Among 10 crystals of space group R-3m, I want the one whose density comes to 9.15 g/cm³ within 0.30 g/cm³. The density is calculated with MEAM in LAMMPS 22 Jul 2025, candidate by candidate.

I already have the mean atomic mass for each of them:

| candidate | mean atomic mass (u) |
|---|---|
| MgAl | 26 |
| Co3Pd2 | 78 |
| NiPt | 127 |
| Ag | 108 |
| Al4Co | 33 |
| MnCo3 | 58 |
| Li | 7 |
| CrNi3 | 57 |
| NiCu | 61 |
| NiCu3 | 62 |

For crystals of space group R-3m, earlier results suggest that the density is mostly higher where the mean atomic mass is higher. I pick candidates on that basis. For Co3Pd2, the first candidate, the density is 10.16 g/cm³. Since the value is too high, I pick NiCu3, whose mean atomic mass is lower at 62 u. Result: 8.95 g/cm³. This is the crystal I was looking for, and the search ends after two runs.